### The mean nearest-neighbour distance of CaO (rock salt) as a function of strain along [111] under uniaxial stress

The aim is to find the strain along [111] under uniaxial stress at which the mean nearest-neighbour distance of CaO (rock salt) reaches 2.4234 Å, within 0.0007 Å. This is determined by a series of PBE calculations in GPAW. Within this study, a crystal can be evaluated at -1.6, -0.8, 0, +0.8 and +1.6 % only.

A first calculation is made at 0 % and returns 2.4194 Å. So far the value is too low. It is known that stretching a crystal usually moves its atoms apart. The search therefore moves to +0.8 %, and the result is 2.4232 Å. The target of 2.4234 Å is thereby met within the tolerance, and the search stops here.